Here we have 11 crystals of three elements. We want one whose band gap is 5.46 eV, give or take 0.20 eV. The runs use WC in SIESTA, one candidate at a time. We start from the mean atomic mass, which is known for all candidates:

```
candidate                  mean atomic mass (u)
Al3CoRu2 (P-3m1)                             57
TiSnO4 (I4_1/a)                              38
SiGeSn2 (Pm)                                 85
AlInP2 (Pmn2_1)                              51
LuScO3 (C2/m)                                54
CaSO4 (F-43m)                                23
In4NiCu (I422)                               97
In2BiAs (P-4m2)                             128
Al2SbAs (P4/mmm)                             63
CsHgF3 (cubic perovskite)                    78
Sr2CaTe3 (P-3m1)                            100
```

We choose the next candidate with a rule from earlier results. For crystals of three elements, the band gap is mostly smaller when the mean atomic mass is higher.

1. Our first choice is In4NiCu. The calculated band gap is 0.00 eV.
2. The value is below the target. Next comes CaSO4, whose mean atomic mass is lower at 23 u. The result is 5.56 eV.

So this is the crystal we were looking for.